Which of 11 crystals of space group I4/mmm that contain phosphorus had a density of 9.8 g/cm³, within 0.2 g/cm³? To find out, we calculated the density of one candidate at a time, using PBE in Quantum ESPRESSO 7.5.

We already had the mean atomic mass of all candidates, as shown in the table below.

```json
[
  {"candidate": "YNi2P2C", "mean atomic mass (u)": 46.7},
  {"candidate": "BaNi2P2", "mean atomic mass (u)": 63.3},
  {"candidate": "Sr4P2O", "mean atomic mass (u)": 61.2},
  {"candidate": "AsP4", "mean atomic mass (u)": 39.8},
  {"candidate": "LaCo2P2", "mean atomic mass (u)": 63.7},
  {"candidate": "Bi4P", "mean atomic mass (u)": 173.4},
  {"candidate": "LaRu2P2", "mean atomic mass (u)": 80.6},
  {"candidate": "SrP2", "mean atomic mass (u)": 49.9},
  {"candidate": "CaRu2P2", "mean atomic mass (u)": 60.8},
  {"candidate": "LiCu2P2", "mean atomic mass (u)": 39.2},
  {"candidate": "Ca2Cu6P5", "mean atomic mass (u)": 47.4}
]
```

Among crystals of space group I4/mmm that contain phosphorus, a higher mean atomic mass had mostly gone together with a higher density in earlier results. This pattern helped us decide which candidate to try.

1. We started with SrP2. Its density was 3.3 g/cm³.
2. We were below the target. Following the rule of thumb, we tried Bi4P, whose mean atomic mass of 173.4 u is higher. The result was 10.1 g/cm³.
3. This was too high, so next we chose a crystal with a lower mean atomic mass: LaRu2P2, whose mean atomic mass is 80.6 u. It gave 7.5 g/cm³.

The results and the rule behind the search told us that the wanted crystal should have a mean atomic mass between 80.6 u and 173.4 u. Since no candidate we had not yet tried lay in that range, we stopped there. Of the crystals we computed, Bi4P came closest, with a value of 10.1 g/cm³.